At what biaxial strain in its plane does the minimum direct gap of Hf2TeSeS2 (single layer) reach 1.073 eV, within 0.008 eV? Calculations with rSCAN in GPAW 26.7.0 answer this. The geometries come from an earlier relaxation with r2SCAN. The choice of setting is limited to 0, +0.5, +1 and +1.5 %.

Start at 0 %. This gives 1.012 eV. The value from the first run is too low. That run used an extreme setting, so every remaining setting lies on one side. We try +0.5 % next and get 1.071 eV. That is within the tolerance, so no further run is needed. Total: two runs.